In this exercise, we look for the pressure at which BeSO4 (I-4) has a lattice parameter a of 3.99 Å, to within 0.03 Å. The calculations use r2SCAN in GPAW. Keep in mind that runs exist for 0, 4, 8, 12 and 16 GPa only.

The calculation at 0 GPa comes out at 4.50 Å. At this point the result is too high, and pressure usually shortens the lattice parameters. The search therefore continues with 4 GPa, which yields 4.28 Å.

Fitting a straight line through the last two runs gives about 9.3 GPa for the target. The next run is therefore at 8 GPa, the nearest available setting, and gives 4.12 Å. A straight line through the last two runs reaches the target at about 11.2 GPa. The nearest available setting is 12 GPa, which gives 3.99 Å. That is close enough to the target of 3.99 Å, and we stop after four runs.

All runs so far are summarised below, listed in the order in which they were made.

| pressure (GPa) | a (Å) |
|---|---|
| 0 | 4.50 |
| 4 | 4.28 |
| 8 | 4.12 |
| 12 | 3.99 |